## Matching a set maximum gap near the Fermi level: survey of zinc-doped crystals

Which of 10 zinc-doped crystals has a maximum gap near the Fermi level of 4.432 eV, within 0.100 eV? Candidates are calculated one by one, using r2SCAN in the unnamed plane-wave code.

Previous calculations provide the change in volume per atom for each candidate, as follows.

```
candidate  crystal structure                                                             defect  change in volume (%)
GeO2                  P3_121                                         Zn-doped, cell of 27 atoms                   1.1
Cd2TeSe                 P3m1                                         Zn-doped, cell of 32 atoms                  -1.3
AlGaO3                   R32                                         Zn-doped, cell of 40 atoms                   1.3
AlGaIn2O6              P-6m2                                         Zn-doped, cell of 30 atoms                  -1.5
Al3InN4                 P3m1                                         Zn-doped, cell of 32 atoms                   0.9
InAgS2                  Fdd2  Zn-doped, −1% biaxial strain in the (110) plane, cell of 32 atoms                  -0.2
MgIn4HgS8              F-43m                                         Zn-doped, cell of 56 atoms                  -1.1
Mg3TeS2                 P3m1                                         Zn-doped, cell of 24 atoms                  -1.2
Ga5InAs6                P3m1                                         Zn-doped, cell of 48 atoms                  -0.3
LiAlO2              P4_12_12                                         Zn-doped, cell of 32 atoms                   3.1
```

In zinc-doped crystals, earlier calculations show the maximum gap near the Fermi level tending to be larger when the change in volume per atom is larger. Candidates are chosen with this in mind.

1. The first candidate is Zn-doped Mg3TeS2, with a maximum gap near the Fermi level of 1.948 eV.
2. Next comes Zn-doped GeO2, chosen for its larger change in volume per atom of 1.1 % because the last result was too low, and it yields 3.252 eV.
3. The value falls short of the target. We therefore moved to Zn-doped LiAlO2, whose change in volume per atom is larger at 3.1 %, and obtained 4.583 eV.
4. The value exceeds the target. We therefore moved to Zn-doped AlGaO3, whose change in volume per atom is smaller at 1.3 %, and obtained 4.447 eV.

This crystal meets the requirement, and no further candidates need checking.